How the transverse strain of Si (P6_3/mmc) responds to strain along [1-100] under uniaxial stress

The aim is to find the strain along [1-100] under uniaxial stress at which the transverse strain of Si (P6_3/mmc) reaches -0.20 %, within 0.02 %. Calculations with modified Tersoff in LAMMPS 22 Jul 2025 answer this. The set of possible settings was limited to -1, -0.5, +0.5 and +1 %.

The starting point is -0.5 %. It gives 0.11 %.
The result so far is too high. It is known that a crystal that is stretched in one direction usually shrinks across it. The next run therefore uses +0.5 %. It gives -0.10 %.
The last two runs suggest, on a straight line, a setting of about +0.98 %. The closest available choice is +1 %, which gives -0.21 %.
With -0.21 % at +1 %, the target is met. Three runs were needed in all.